### Selecting from films that contain antimony by ionisation energy

Which of 11 films that contain antimony has an ionisation energy of 2.823 eV, within 0.060 eV? To answer this, we calculate the ionisation energy with PBE in VASP, one candidate at a time. Earlier calculations already give the mean nearest-neighbour distance of each candidate, as listed in the table below.

| candidate | crystal structure | film | mean nearest-neighbour distance (Å) |
|---|---|---|---|
| AlIn4SbP4(010) | Cm | 8.4 Å | 2.51 |
| NaSbO3(10-11) | R-3 | 18.0 Å | 2.06 |
| Ge15Sb2N18(0001) | – | 8 Å, Sb at the surface | 1.93 |
| Al2Ga3Sb2As3(100) | I-4m2 | 4.2 Å | 2.48 |
| Al4SbAs3(11-20) | R3m | 8.3 Å | 2.49 |
| Al4InSb5(11-20) | R3m | 8.9 Å | 2.70 |
| BiSbTe2Se(010) | Cm | 4.2 Å | 2.74 |
| Na3Sb(0001) | P6_3/mmc | 19.1 Å | 3.12 |
| BaCd2BiSb(11-20) | P3m1 | 9.9 Å | 3.03 |
| InSb(10-10) | wurtzite | 8.1 Å | 2.83 |
| Ga2In3Sb2As3(11-20) | R3m | 6.6 Å | 2.62 |

Earlier results for films that contain antimony show that those with a larger mean nearest-neighbour distance mostly have a lower ionisation energy, and this guides the choice of candidates.

We begin with BaCd2BiSb(11-20). Its ionisation energy comes out as 3.702 eV. This is above the target. A larger mean nearest-neighbour distance should help. Na3Sb(0001) has a mean nearest-neighbour distance of 3.12 Å, and its result is 2.843 eV. With this result the search ends: this crystal is the one that was looked for.